The aim is to find the biaxial strain in the (001) plane at which the volume per atom of Si3GeO8 (Pmmm) equals 8.62 Å³ to within 0.01 Å³. Calculations were performed with rigid-ion Morse in LAMMPS. Calculations are available only at 0, +0.8, +1.6 and +2.4 %.

Starting at +0.8 %, the calculation gives 8.71 Å³.

The value obtained so far is too high, and stretching a crystal usually gives it more volume. The search therefore moved to 0 %, where the result is 8.61 Å³.

This is within the tolerance, and the search ends after two runs.